To see at which biaxial strain in the (110) plane W3MoSi7Ge (I4mm) attains an in-plane stress of 12.1 GPa, within 1.0 GPa, we run a sequence of calculations with PBE in Quantum ESPRESSO 7.5. The calculations are limited to a fixed set of settings, namely -3, -1.5, +1.5 and +3 %, and no values in between are available.

At +1.5 %, the starting point, the result is 6.8 GPa. The value so far is too low. Since more stretching needs more tensile stress, the next setting should lie on the side this indicates, and so we take +3 %, which gives 12.6 GPa.

This result is within the tolerance, so the search is finished. An interpolation between the runs places exactly 12.1 GPa at roughly +2.87 %.